**Adjusting biaxial strain in the (0001) plane to reach a target band gap for WS2 (P6_3/mmc)**

Which biaxial strain in the (0001) plane gives WS2 (P6_3/mmc) a band gap of 1.488 eV, within 0.020 eV? Each run is an HSE06 calculation in PySCF 2.15.1. Before the calculations, each structure was relaxed using PBE+D3(BJ). The available settings are -3, -1.5, 0, +1.5 and +3 %, and no runs can be made at other values.

Run 1 at 0 % yields 1.413 eV.

The value is below the target, and the direction is not yet known. Second run at +1.5 % gives 1.398 eV.

That went the wrong way. Trying −1.5 % instead gives 1.440 eV.

Right direction, not far enough. Next at −3 %: 1.480 eV.

That lies close enough to the target of 1.488 eV, and the search stops here after four runs.